Target volume per atom for TaVCN (Pmm2): search over strain along [100] under uniaxial stress

For TaVCN (Pmm2), the strain along [100] under uniaxial stress giving a volume per atom of 9.974 Å³ within 0.010 Å³ is located by calculations with r2SCAN in VASP 6.6.1. Runs can be performed at -1.5, -0.75, 0, +0.75 and +1.5 %, and at no other setting.

Run 1 is made at 0 % and gives 10.068 Å³. It is known that stretching a crystal usually gives it more volume. As the value was too high, the search moved to -0.75 %, and the result was 10.018 Å³. From a straight line through the two latest runs, the target lies at about -1.41 %. The nearest setting available is -1.5 %. It gives 9.970 Å³. This lies within the tolerance of the target value, and the search ends here.